Question: which of the 12 point defects in crystals that contain niobium has a change in volume per atom of 1.812 %, within 0.200 %? I calculate the change in volume per atom with rev-vdW-DF2 in VASP, one candidate at a time. The distance to the site's neighbours of every candidate is known from earlier calculations. I list them here.

```
candidate,crystal structure,defect,mean distance to neighbours (Å)
NbWTe2S2,P-6m2,"Fe-doped, cell of 24 atoms",2.62
NbVSe2S2,P3m1,"Br-doped, cell of 24 atoms",2.73
HfNbTe4,P-6m2,6.25% As,2.63
NbW2MoSe8,P-6m2,25% Bi,2.97
YNbSe4,P2/m,"Mo-doped, cell of 24 atoms",2.59
NbWTe2Se2,P-6m2,"Ta-doped, cell of 24 atoms",2.79
NbWSe2S2,P3m1,"Bi-doped, cell of 24 atoms",2.73
NbWTeSe3,P3m1,"Sb-doped, −1% biaxial strain in the (0001) plane, cell of 24 atoms",2.77
NbWTe4,P-6m2,"Sc-doped, cell of 24 atoms",2.86
NbRhTe2Se2,Pm,"Sb-doped, cell of 24 atoms",2.76
NbMoSe3S,P3m1,"In-doped, cell of 36 atoms",2.77
NbS2,R3m,12.5% Cl,2.58
```

Earlier results for point defects in crystals that contain niobium show that those with a larger distance to the site's neighbours mostly have a larger change in volume per atom. I use this to choose the next candidate.

I start with NbS2 with 12.5% Cl: 0.444 %. That is below the target. I move to a larger distance to the site's neighbours and take HfNbTe4 with 6.25% As (2.63 Å), which gives 0.936 %. Since the value is too low, I pick Br-doped NbVSe2S2, whose distance to the site's neighbours is larger at 2.73 Å. Result: 1.375 %. The linear estimate from the last two results is a distance to the site's neighbours of roughly 2.83 Å. The closest remaining candidate is Sc-doped NbWTe4, at 2.86 Å. Result: 1.857 %. That is the one. I stop here.